### Finding the biaxial strain in the (0001) plane that gives a target volume per atom for Pb2SeS (R-3m)

Question: at what biaxial strain in the (0001) plane does the volume per atom of Pb2SeS (R-3m) reach 28.99 Å³, within 0.05 Å³? I answered this with TPSS calculations in VASP 6.6.1. The setting can only take the values 0, +1.5, +3 and +4.5 %.

I began at 0 % and got 28.00 Å³. The value so far is too low. Since stretching a crystal usually gives it more volume, the next setting to try is +3 %, which gives 28.70 Å³. The last two runs, joined by a straight line, reach the target at roughly +4.2 %. At +4.5 %, the nearest possible setting, the result is 29.00 Å³. That is within the tolerance of the target, so the search stops here after three runs.